Using PBE in VASP, we search for the share of O replaced by S that gives MgO (rock salt) a band gap of 2.8 eV, within 0.1 eV. Only the settings 0, 25, 50 and 100 % were available for the calculations.

We start at 50 %, which gives 3.1 eV. The value is above the target. With only one run we cannot tell which direction helps, so we try 100 % as well, which gives 2.8 eV. That is close enough to the target of 2.8 eV, and the search stops after two runs.